### Search among films that contain tellurium for a wanted ionisation energy

The task was to find which of 12 films that contain tellurium had an ionisation energy of 4.855 eV, within 0.050 eV. The ionisation energy was calculated with HSE06 in VASP for one candidate at a time. The calculations started from crystal structures that had been relaxed with PBEsol. For each candidate, the band gap was available from previous calculations. These values are listed here.

<table>
<tr><th>candidate</th><th>crystal structure</th><th>film</th><th>band gap (eV)</th></tr>
<tr><td>InTe(010)</td><td>C2/m</td><td>8.9 Å</td><td>1.1</td></tr>
<tr><td>Sn2TeS(11-20)</td><td>R-3m</td><td>8.5 Å</td><td>1.1</td></tr>
<tr><td>CdHg2Te2Se(010)</td><td>–</td><td>14 Å, Se at the surface</td><td>1.0</td></tr>
<tr><td>ZnCd2Te3(11-20)</td><td>P3m1</td><td>9.0 Å</td><td>2.4</td></tr>
<tr><td>ZnCdTe2(11-20)</td><td>P3m1</td><td>6.6 Å</td><td>2.7</td></tr>
<tr><td>KNaLi2Te2(110)</td><td>Pmma</td><td>9.3 Å</td><td>2.8</td></tr>
<tr><td>MgCdTeS(11-20)</td><td>R3m</td><td>6.5 Å</td><td>2.9</td></tr>
<tr><td>LiTeH(110)</td><td>Pmc2_1</td><td>3.7 Å</td><td>4.0</td></tr>
<tr><td>CdHgTeSe(11-20)</td><td>R3m</td><td>6.7 Å</td><td>1.7</td></tr>
<tr><td>BeTe(110)</td><td>zinc blende</td><td>11.9 Å</td><td>2.4</td></tr>
<tr><td>Ge3TeSeS(11-20)</td><td>P3m1</td><td>5.9 Å</td><td>0.9</td></tr>
<tr><td>Zn2TeSe(11-20)</td><td>P3m1</td><td>8.3 Å</td><td>2.9</td></tr>
</table>

Among films that contain tellurium, earlier results indicated that the ionisation energy was mostly higher where the band gap was larger. The search was guided by this. CdHg2Te2Se(010) was taken first, and its ionisation energy came out at 5.637 eV. Because the last result was too high, Ge3TeSeS(11-20), with a smaller band gap of 0.9 eV, was calculated next and gave 4.875 eV. That result matched 4.855 eV within the tolerance, so the search stopped after two runs.